Which of the crystals of two elements has the wanted density

I was looking for one among 11 crystals of two elements with a density of 5.02 g/cm³, to within 0.30 g/cm³. Each candidate was calculated in turn in SIESTA 5.4.2 using BLYP.

The mean atomic mass of each candidate was already known and is listed below.

```
candidate         mean atomic mass (u)
Ta2Pt (I4/mcm)                  185.66
VO2 (P4_2/mnm)                   27.65
AlCo3 (Immm)                     50.95
WO3 (P6/mmm)                     57.96
AlN (NiAs type)                  20.49
HfC (rock salt)                  95.25
NbW (Cmmm)                      138.37
MoP (WC type)                    63.46
ZnF2 (fluorite)                  34.46
Ta2O5 (Pmmn)                     63.13
TiPt (CsCl type)                121.47
```

Earlier results for crystals of two elements showed that those with a higher mean atomic mass mostly had a higher density, so I used that to guide the choice.

1. I started with TiPt, which gave 12.04 g/cm³.
2. The result was above the target, so the next candidate needed a lower mean atomic mass. I chose VO2 (27.65 u), which gave 4.47 g/cm³.
3. A linear estimate from the previous two results put the target at a mean atomic mass near 34.47 u. Next was ZnF2, whose mean atomic mass of 34.46 u was the closest left, and it came out at 5.06 g/cm³.

With this crystal inside the tolerance, the search was complete after three runs.